This search goes through 8 crystals of space group I2_12_12_1 to find one with a static permittivity of 11.37, within 0.10. The static permittivity is calculated for one candidate at a time, using r2SCAN in the unnamed code. We start from the band gap of the candidates, which earlier calculations have already provided.

```
candidate  band gap (eV)
MgGeAsP            1.586
AlAgTeSe           1.607
MgSiAsP            1.559
MgSnAsP            1.369
SnSeS              1.999
ZnSiAsP            1.410
CdSiAsP            1.499
LiGaSeS            3.149
```

In earlier results for crystals of space group I2_12_12_1, the crystals with a lower static permittivity were mostly the ones with a larger band gap, so we use the band gap to guide the search.

The first candidate, AlAgTeSe, gives 9.18.

The result is below the target, so we move to a smaller band gap and try MgSnAsP, at 1.369 eV. It gives 11.37.

So this crystal matches within the tolerance, and the search stops here.